## Selecting among crystals of three elements by minimum direct gap

This search covered 14 crystals of three elements and sought a minimum direct gap of 1.16 eV, within 0.06 eV. Each candidate was calculated individually with PBEsol using GPAW 26.7.0.

Earlier calculations had provided the volume per atom for every candidate, as summarised in the following table.

```
candidate  structure  volume per atom (Å³)
KYF4            R-3m                15.570
GeSb2O5       Cmc2_1                14.071
Zn3Se2S        I-4m2                21.232
CsGeCl3          R3m                28.946
MgIn2Te4         I-4                34.225
Si2GeN4         Imma                 8.907
AlAgO2      P6_3/mmc                11.034
TiSiO4         I-4m2                10.131
W2TeO9          Cmmm                14.742
Hf3SnO8         Cmmm                10.764
In2AuCl3       P-3m1                26.159
InTl2Cl3        Cmmm                26.274
ZnCd3Te4       P-4m2                32.261
Cs2PtCl6       Fm-3m                29.308
```

Candidates were chosen according to earlier findings for crystals of three elements, in which a larger volume per atom mostly accompanied a smaller minimum direct gap. For TiSiO4, calculated first, the minimum direct gap came out as 2.42 eV. The result exceeded the target, so a candidate with a larger volume per atom was calculated next. For W2TeO9, with 14.742 Å³, the result was 1.35 eV. Drawing a straight line through the last two results gave an estimated volume per atom of about 15.561 Å³. The closest remaining candidate was KYF4, with 15.570 Å³, which gave 7.24 eV. The result for KYF4 moved away from the target, contrary to the rule of thumb, so the volume per atom did not determine the outcome alone. The search continued. To lower the result, we selected MgIn2Te4, whose volume per atom of 34.225 Å³ was larger, and obtained 1.13 eV. This value fell within the tolerance, so the crystal was accepted and the search was concluded.